### Finding a wanted band gap among crystals of three elements

Which of 11 crystals of three elements has a band gap of 0.96 eV, within 0.10 eV? I calculate the band gap with r2SCAN+D3(BJ) in GPAW 26.7.0, one candidate at a time. Before these calculations, I relaxed the crystal structures with LDA. The mean atomic mass of each candidate is already known and is listed below.

| candidate | mean atomic mass (u) |
|---|---|
| GaCuSe2 (I-42d) | 72.8 |
| AlGa2As3 (P3m1) | 65.2 |
| Ga2GeTe (R3m) | 84.9 |
| AlGa2N3 (P3m1) | 34.7 |
| Li2CuBi (Heusler) | 71.6 |
| SiPbO4 (Pmn2_1) | 49.9 |
| CsZn2Al2 (I4/mmm) | 63.5 |
| Al2CdS4 (spinel) | 42.1 |
| MgZn2O3 (P3m1) | 33.8 |
| NaLi2Bi (Heusler) | 61.5 |
| Ga3As2N (P3m1) | 62.2 |

I choose the next candidate using a trend from earlier results: in crystals of three elements, a higher mean atomic mass mostly comes with a smaller band gap. My first calculation is for CsZn2Al2, and it gives 0.00 eV. Since the value is too low, I choose a crystal with a lower mean atomic mass, namely SiPbO4 at 49.9 u. Its result is 0.91 eV. That matches the target of 0.96 eV, and I stop after two runs.